## Finding the right shear strain between [100] and [010] for a chosen mean nearest-neighbour distance in In2Ni3Sb2 (C2/m)

At which shear strain between [100] and [010] does the mean nearest-neighbour distance of In2Ni3Sb2 (C2/m) reach 2.6224 Å, give or take 0.0010 Å? Calculations with PBE in VASP can answer that. Runs are possible at 0, +1.5, +3 and +4.5 %, and at no other settings.

At 0 %, the first calculation comes out at 2.6283 Å.

The opening run sat at one end of the range of settings, and its value was too high. With only one direction left to explore, we move to +1.5 %, which produces 2.6218 Å. This meets the target of 2.6224 Å within the tolerance, so no further runs are needed. In all, the search took two runs.